Calculations with VASP, using PBE, are employed to determine the strain along [110] under uniaxial stress at which the volume per atom of SrRuO3 (I4/mcm) equals 12.555 Å³ to within 0.009 Å³. Calculations are, however, available only at 0, +1, +2 and +3 %, so the answer must be drawn from these settings alone.

A first calculation at 0 % produces 12.433 Å³. +2 % is the setting taken next. The reasoning is straightforward: the value is at present too low, and stretching a crystal usually gives it more volume. At +2 % the calculation gives 12.559 Å³. As this is within the tolerance of the target, the search is complete, having required two runs in all. Interpolation indicates that exactly 12.555 Å³ lies at about +1.94 %.